# Strain along [110] under uniaxial stress as a route to a target volume per atom in SrCaTi2O6 (I-42m)

This search looks for the strain along [110] under uniaxial stress at which the volume per atom of SrCaTi2O6 (I-42m) equals 11.727 Å³, to within 0.005 Å³. All runs are done with rigid-ion Morse in LAMMPS 22 Jul 2025. A run can be set up at -1, -0.5, 0, +0.5 and +1 %, but not at any other setting.

At +1 %, the first value is 11.750 Å³. So far the result is too high. It is known that stretching a crystal usually gives it more volume. This points to 0 % as the next setting, which gives 11.703 Å³. A linear estimate from the last two runs points to about +0.51 %. The closest setting on offer is +0.5 %. It gives 11.727 Å³. This result is close enough to the target, so no further run is needed.